At what strain along [11-20] under uniaxial stress is the volume per atom of SiGe (P-6m2) equal to 21.82 Å³, within 0.03 Å³? We answer with PET-OMat-S runs in UPET. Only the settings -2, -1, 0, +1 and +2 % can be used for runs.

A first run at 0 % yields 21.96 Å³. The value is too high. We know that stretching a crystal usually gives it more volume, so -2 % is the setting to try, and it yields 21.67 Å³. A straight line through the last two runs reaches the target at about -1.0 %. The nearest available setting is -1 %, which gives 21.82 Å³. The run at -1 % gives 21.82 Å³, close enough to 21.82 Å³. That ends the search after three runs.